The question: which of 13 crystals of space group Fm-3m that contain tin has an elastic constant C44 of 110.77 GPa, within 4.00 GPa? The elastic constant C44 is calculated with PBEsol in the unnamed plane-wave code, for one candidate at a time. Each candidate's formation energy is already known from earlier work. Here they are.

```
candidate  formation energy (eV/atom)
InPd6Sn                        -0.498
Cs2SnI6                        -1.136
Ba2RuSnO6                      -2.024
Cs2SnF6                        -2.774
Rh7Sn                          -0.135
Pt7Sn                          -0.192
TiSnPb2O6                      -1.901
Cs2SnCl6                       -1.610
Ca6SnBiN2                      -0.996
SrCaSn2O6                      -2.214
Fe3Sn                           0.058
Rb2SnCl6                       -1.564
Ca6SiSnN2                      -0.790
```

In crystals of space group Fm-3m that contain tin, formation energy and elastic constant C44 mostly move together. Those with a higher formation energy tend to have a higher elastic constant C44. We choose with this in mind.

The first candidate is Ca6SiSnN2. Its elastic constant C44 comes out at 45.33 GPa. This is below the target. Next comes Fe3Sn, whose formation energy is higher: 0.058 eV/atom. It gives 112.70 GPa. That matches 110.77 GPa. The search ends after two runs.